The target is an electron affinity of 3.35 eV for Ge2SeS (P2_1/m), with a tolerance of 0.01 eV, and the setting to be varied is the number of layers. The calculations are done with HSE06@PBE in GPAW 26.7.0. The crystal structures were not relaxed with the method used for the properties but, in a preceding step, with rev-vdW-DF2. Only the settings 1, 2, 3 and 4 layers are available for the runs.

The first calculation, at 4 layers, gives 3.42 eV. The search began at one of the two extreme settings, and the value obtained there was too high. This leaves only the settings on a single side as options, and 3 layers was run next. It gave 3.35 eV. The result of 3.35 eV at 3 layers is within the tolerance, and 3 layers is taken as the answer. In all, two runs were needed.